Target: a mean nearest-neighbour distance of 2.149 Å, within 0.001 Å, for Ba2ZrTiO6 (P4/mmm). Setting varied: pressure. Method: PET-OMAD-S in UPET 0.3.1. Only the settings 0, 1.5, 3, 4.5 and 6 GPa can be computed.

The search starts at 0 GPa, which gives 2.169 Å. It is known that pressure usually brings the atoms closer together. The value so far is too high, so the search continues with 3 GPa, which yields 2.157 Å. The linear estimate from the last two runs is about 5.0 GPa. The closest setting available is 4.5 GPa, which gives 2.151 Å. Right direction, not far enough. The run at 6 GPa gives 2.146 Å. The search ends without a match. The neighbouring settings 4.5 GPa and 6 GPa give results on either side of 2.149 Å, both outside the tolerance. 4.5 GPa comes closest, with 2.151 Å. Linear interpolation puts the target at about 5.1 GPa.